Reaching a set Fermi velocity in MnFeNi2 (I-4m2) by changing the biaxial strain in the (001) plane

The question is at which biaxial strain in the (001) plane the Fermi velocity of MnFeNi2 (I-4m2) reaches 2.33 ×10⁵ m/s, within 0.01 ×10⁵ m/s. We answer it with PBEsol calculations in VASP 6.6.1. The available runs are at 0, +1.2, +2.4 and +3.6 % only.

The first calculation is at 0 %, and it gives 2.41 ×10⁵ m/s.

The first run used an end of the available range and gave a value above the target. Only settings on one side remain, so +2.4 % is run next. It gives 2.25 ×10⁵ m/s.

A straight line through the last two runs reaches the target at about +1.2 %. The nearest available setting is +1.2 %, and it gives 2.34 ×10⁵ m/s.

That lands within the tolerance around the target 2.33 ×10⁵ m/s, and we stop.